# Finding the biaxial strain in its plane that gives HfMoS4 (single layer) the wanted mean nearest-neighbour distance

At which biaxial strain in its plane does the mean nearest-neighbour distance of HfMoS4 (single layer) reach 2.452 Å, within 0.001 Å? I ran PBEsol calculations in GPAW 26.7.0 to find out. Calculations were possible at 0, +0.75, +1.5 and +2.25 %, and at no other settings.

Run 1 at 0 % comes out at 2.437 Å.

Stretching a crystal usually moves its atoms apart. Given that the value is too low, +0.75 % is the sensible next setting, and it gives 2.442 Å.

The last two runs, joined by a straight line, hit the target at roughly +2.25 %. +2.25 % is the nearest setting I can use, and it gives 2.452 Å.

That is within the tolerance, so the search stops here.